Using PET-MAD-S 1.6 in UPET, we calculate the lattice parameter a of 15 crystals with the cubic perovskite structure one at a time until we find one at 4.095 Å, within 0.090 Å. For each candidate we already know the mean atomic mass, as shown below.

| candidate | mean atomic mass (u) |
|---|---|
| LiPbBr3 | 90.8 |
| HfPbO3 | 86.7 |
| CaLiBr3 | 57.3 |
| AgWO3 | 67.9 |
| SrSnO3 | 50.9 |
| LiTaO3 | 47.2 |
| RbNbF3 | 47.1 |
| TlHgCl3 | 102.3 |
| KTaSe3 | 91.4 |
| LiPbH3 | 43.4 |
| RbGeI3 | 107.8 |
| KPdF3 | 40.5 |
| CaLiF3 | 20.8 |
| AgHgH3 | 62.3 |
| CsSnF3 | 61.7 |

Among crystals with the cubic perovskite structure, a higher mean atomic mass has mostly gone together with a larger lattice parameter a in earlier results. That trend helps decide which candidate to try next.

A first run for RbGeI3 yields 5.907 Å.

Too high. We therefore moved to a lower mean atomic mass and took SrSnO3, with 50.9 u. It yields 4.061 Å.

This crystal is the one we were looking for, so the search stops here.